I looked for a crystal among 15 crystals of four elements whose mean nearest-neighbour distance is 2.298 Å to within 0.030 Å, computing one at a time with PET-OMat-S in UPET.

The mean atomic mass is already known for each candidate:

```
candidate            mean atomic mass (u)
Zr2In2CN3 (P4/mmm)                  58.27
TiNbAl2Ru4 (P4/mmm)                 74.88
TiSnPbC (P3m1)                      96.45
Ge2Bi2Te3S2 (Cm)                   112.24
YAl10InN12 (P-1)                    26.73
ZnAlInO4 (R3m)                      38.74
Hf2Ti2CrC5 (R-3m)                   56.48
Ca2VPtO6 (C2/m)                     42.22
Ga2Tl2Te3Se (Pma2)                 126.25
Ca2ScTaO6 (P4/mmm)                  40.21
Ge6Te2Se3S (C2/m)                   80.00
Mn2Fe2Ni3Pd (P4mm)                  63.01
HfNi6Si3Ge3 (P-6m2)                 64.06
MnWSeS (P3m1)                       87.45
Mn2FeCuSb2 (R3m)                    78.80
```

The choice uses a trend from earlier results for crystals of four elements: where the mean atomic mass is higher, the mean nearest-neighbour distance is mostly larger too.

I started with Ga2Tl2Te3Se. Its mean nearest-neighbour distance comes out as 2.815 Å. Too high. A lower mean atomic mass should help, so Mn2FeCuSb2 (78.80 u) comes next and yields 2.542 Å. A straight line through the last two results puts the target at a mean atomic mass of about 36.39 u. Closest among those left is ZnAlInO4 (38.74 u), which gives 1.967 Å. By a linear estimate the target needs a mean atomic mass of about 61.80 u. I ran Mn2Fe2Ni3Pd (63.01 u), the nearest remaining, and got 2.532 Å. Joining the last two results by a straight line, the target falls at a mean atomic mass of about 52.96 u. Next is Hf2Ti2CrC5, at 56.48 u: 2.190 Å. Linear estimate: the target sits at a mean atomic mass near 58.54 u. Of the remaining candidates, Zr2In2CN3 (58.27 u) is closest, giving 2.316 Å. So this one matches 2.298 Å, and the search ends here.